### Choosing the biaxial strain in the (001) plane to tune the minimum direct gap of Na2GeO3 (Cmc2_1)

We searched for the biaxial strain in the (001) plane that brings the minimum direct gap of Na2GeO3 (Cmc2_1) to 3.497 eV within 0.004 eV, using WC in SIESTA. Relaxation of the structures was done earlier with r2SCAN. The calculations are limited to -3, -1.5, 0, +1.5 and +3 %.

The first run, at -3 %, gives 3.504 eV. Since the first run was already at an end of the range and came out too high, all remaining settings lie on one side. 0 % is next and gives 3.429 eV.

As the target falls between the results for -3 % and 0 %, the run at -1.5 % is next, with 3.485 eV. The target of 3.497 eV falls between the results for -3 % and -1.5 %, two adjacent settings, and neither result is within tolerance. So no setting fits. The closest is -3 % (3.504 eV), and a straight line between the two meets the target at roughly -2.4 %.